# Locating a crystal of required change in volume per atom among point defects in crystals that contain selenium

Problem: from 10 point defects in crystals that contain selenium, find a crystal with a change in volume per atom of 1.37 % (tolerance 0.10 %). The change in volume per atom is computed with r2SCAN in the unnamed code for one candidate at a time.

The distance to the site's neighbours of each candidate is known from earlier calculations and is listed below.

```
candidate	crystal structure	defect	mean distance to neighbours (Å)
CdCu2GeSe4	I-42m	Al-doped, cell of 32 atoms	2.40
Pb4TeSe3	Cmmm	Bi-doped, cell of 32 atoms	3.17
Na2LiCuSe2	P-6m2	Br-doped, cell of 54 atoms	2.77
KNi2Se2	I4/mmm	Mn-doped, cell of 25 atoms	2.49
Li2Se	antifluorite	Cl-doped, cell of 48 atoms	2.73
Sc4Se2SO3	C2	As-doped, cell of 40 atoms	2.66
Cd4SeS3	Pmm2	Al-doped, cell of 32 atoms	2.30
Zn6Se5S	P3m1	N-doped, cell of 48 atoms	1.98
PbSe2	I4/mcm	S-doped, cell of 24 atoms	2.24
CdHg2Te2Se	P3m1	Br-doped, cell of 24 atoms	3.06
```

For point defects in crystals that contain selenium, earlier results indicate that a larger distance to the site's neighbours mostly goes with a larger change in volume per atom. The search uses this relation.

We start with As-doped Sc4Se2SO3, which gives -0.04 %. The last value is too low. Choosing a larger distance to the site's neighbours leads to Br-doped Na2LiCuSe2, with a distance to the site's neighbours of 2.77 Å, which gives 2.28 %. From a linear estimate, the target corresponds to a distance to the site's neighbours of roughly 2.73 Å. We therefore calculate Cl-doped Li2Se, whose distance to the site's neighbours of 2.73 Å is nearest to this, and obtain -0.01 %. Taken together, the results so far and the rule that guided the search place the wanted crystal at a distance to the site's neighbours between 2.73 Å and 2.77 Å. None of the untried candidates falls in that range, so the search ends without a match. The closest result was that of Br-doped Na2LiCuSe2, at 2.28 %.